The search covers 10 crystals of space group P3m1 that contain selenium, looking for a volume per atom of 22.0 Å³ give or take 0.6 Å³. Each candidate is calculated in turn, with SevenNet-0 in SevenNet.

Below are the candidates and their already known mean atomic mass.

| candidate | mean atomic mass (u) |
|---|---|
| Zn3Cd3Te4Se2 | 100.14 |
| Pb6TeSe5 | 147.14 |
| MgHg2SeS2 | 94.76 |
| Zn2Cd2TeSe3 | 90.01 |
| Pb2TeSe | 155.24 |
| Zn2CdSeS2 | 64.38 |
| Cd6TeSe5 | 99.74 |
| Zn3BeSe4 | 65.13 |
| Zn6TeSe5 | 76.23 |
| Hg6TeSe5 | 143.83 |

Among crystals of space group P3m1 that contain selenium, a higher mean atomic mass has mostly gone with a larger volume per atom in earlier results. The search uses this as a guide, within crystals of space group P3m1 that contain selenium. The search starts with Pb2TeSe, whose volume per atom comes out at 41.2 Å³. Above the target, so the search moves to a lower mean atomic mass. Zn3BeSe4, with 65.13 u, gives 22.1 Å³. Having found the crystal that meets the target, the search stops after two runs.